The aim here is a band gap of 7.579 eV for SO2 (Aea2), accurate to 0.008 eV, and the setting to vary is the strain along [010] under uniaxial stress. All runs use evGW0@r2SCAN in VASP. The geometry of each crystal comes from an earlier relaxation with HSE06+D3. We should keep in mind that runs can only be made at the following settings: -2, -1, 0, +1 and +2 %.

A first run at 0 % yields 7.499 eV. The result lies below the target, and one run alone does not tell us the direction. At +2 % we get 7.580 eV.

The result is close enough to the target of 7.579 eV, and no further runs are needed. Between the runs, by interpolation, precisely 7.579 eV corresponds to about +1.98 %.